# Finding the biaxial strain in the (001) plane at which KF (rock salt) reaches a wanted density

We look for the biaxial strain in the (001) plane at which KF (rock salt) has a density of 2.671 g/cm³ (to within 0.005 g/cm³), using PBEsol+D3(BJ) in SIESTA. Runs can be performed at 0, +0.8, +1.6 and +2.4 %, but not at any intermediate setting.

The first calculation, at 0 %, yields 2.704 g/cm³.

Because stretching a crystal usually lowers its density, a value that is too high points toward +1.6 %. That run gives 2.634 g/cm³.

Fitting a straight line to the last two runs gives about +0.75 %. Running at +0.8 %, the nearest setting, yields 2.669 g/cm³.

This matches the target of 2.671 g/cm³ within the tolerance, so the search ends.